At which pressure does the volume per atom of CdSe (wurtzite) reach 27.5 Å³, within 0.1 Å³? We answer this with PBEsol calculations in GPAW. Keep in mind that runs are possible only at 0, 1, 2 and 4 GPa.

We start at 0 GPa and obtain 28.0 Å³. So far the result is too high. We know that pressure lowers the volume per atom, and this tells us which side to move to. The next setting is 2 GPa, and it gives 27.1 Å³. A linear estimate from the last two runs puts the target near 1.1 GPa. We run at 1 GPa, the closest available setting, and get 27.5 Å³. This matches the target of 27.5 Å³ within the tolerance, so the search stops after three runs.